Here's the question. We have 9 crystals of three elements. Which one has a maximum atomic spin moment of 2.69 μB, within 0.07 μB? We calculate the maximum atomic spin moment with LDA in Elk 10.4.9, one candidate at a time. Structures first, then these numbers. The structures were relaxed with PBEsol. Each candidate has a known density of states near the Fermi level from earlier calculations. They are listed below.

```
candidate     structure  DOS within 0.2 eV of the Fermi level (states/eV per atom)
GaFeCo2         Heusler                                                      0.377
BaMn2As2         I4/mmm                                                      0.366
MnNiSb     half-Heusler                                                      0.266
Pr2SO2            P-3m1                                                      3.802
NaVS2              R-3m                                                      1.093
GaFe2Au         Heusler                                                      1.006
AgPd2Ru         Heusler                                                      1.214
EuCd2P2           P-3m1                                                      0.207
NaVSe2             R-3m                                                      1.106
```

We look at earlier results for crystals of three elements. Those with a higher density of states near the Fermi level mostly show a smaller maximum atomic spin moment. So we choose with that in mind.

First candidate: AgPd2Ru. Result: 1.50 μB.

That's below the target. We go for a lower density of states near the Fermi level: GaFeCo2, with 0.377 states/eV per atom. Result: 2.68 μB.

That is within the tolerance of the target. So we have found it, after two runs.